# Selecting from crystals that contain strontium by minimum direct gap

Using PBE in GPAW, we calculate the minimum direct gap of one candidate after another from 8 crystals that contain strontium until one comes within 0.030 eV of 3.152 eV. Before these calculations, the structures were relaxed with LDA. The mean atomic mass of each candidate is known already. The values are these:

| candidate | mean atomic mass (u) |
|---|---|
| BaSrZrTiO6 (Pmmm) | 46.0 |
| Sr2ZrPbO6 (P4/mmm) | 57.0 |
| Sr2HfSnO6 (P4/mmm) | 56.8 |
| BaSrZrPbO6 (Pmmm) | 61.9 |
| Sr4SiIBr3 (P-43m) | 82.8 |
| Sr2HfTiO6 (Amm2) | 49.8 |
| Sr2ZnWO6 (P2_1/c) | 52.0 |
| Sr2ZrTiO6 (P4/mmm) | 41.0 |

Within crystals that contain strontium, earlier calculations suggest that a higher mean atomic mass usually comes with a smaller minimum direct gap. That tendency guides which candidate is tried next.

We start with BaSrZrPbO6. Its minimum direct gap is 2.306 eV.

The result is below the target. We therefore move to a lower mean atomic mass and take Sr2ZnWO6 (52.0 u), which gives 3.141 eV.

This crystal is therefore the one we were looking for, and no further candidates need checking.